Among 12 films that contain sulfur, we look for one with an electron affinity of 3.79 eV, to within 0.06 eV. Candidates are calculated one after another with LAK in VASP. The structures used here come from an earlier relaxation with PBE.

From earlier calculations, the candidates have the following band gaps:

```
candidate         crystal structure                    film  band gap (eV)
Mg2SO(110)                   P4/mmm                  19.4 Å           3.87
SnPb2Se2S(11-20)               P3m1                   8.6 Å           1.31
MgCdS2(11-20)                  P3m1                   8.2 Å           3.14
K2TaAgS4(010)                  Fddd                  16.9 Å           2.24
CuAgS(010)                     Cmcm                   3.4 Å           1.56
ZnS(10-10)                 wurtzite                  16.7 Å           3.01
CdHgS2(11-20)                   R3m                   8.4 Å           1.56
NaBiSeS(11-20)                  R3m                   8.3 Å           2.10
MgCd4TeS4(100)                I-4m2                   8.6 Å           1.55
CoSbS(001)                    P2_13                   8.8 Å           0.49
CdHgTeS(11-20)                    –  8 Å, Te at the surface           1.05
CdZnS2(11-20)                   R3m                   8.0 Å           2.62
```

Earlier results hold a useful trend for films that contain sulfur. Their electron affinities mostly fall as their band gaps rise, so a larger band gap points to a smaller electron affinity, and this guides the choice.

The first candidate is ZnS(10-10), with an electron affinity of 3.40 eV.

This is too low, so the next candidate has a smaller band gap: CdZnS2(11-20), at 2.62 eV. It gives 3.83 eV.

Its value matches the target of 3.79 eV within the tolerance, so this is the crystal we were looking for.